Suppose we need the band gap of MoSe2 (P6_3/mmc) to be 0.74 eV, within 0.01 eV. We find the biaxial strain in the (0001) plane that achieves this by calculating with LDA in Elk 10.4.9 at one setting after another. Before these calculations, the structures had been relaxed with another method, PBE+D3(BJ). The available settings are -2, -1, 0, +1 and +2 %. Any answer therefore has to be one of these values.

The first run, at 0 %, gives 0.68 eV. The value is below the target. With only one point we cannot yet say in which direction to move, so we try -2 % next and get 0.74 eV. That is close enough to the target of 0.74 eV, and no further runs were needed. In total the search took two runs.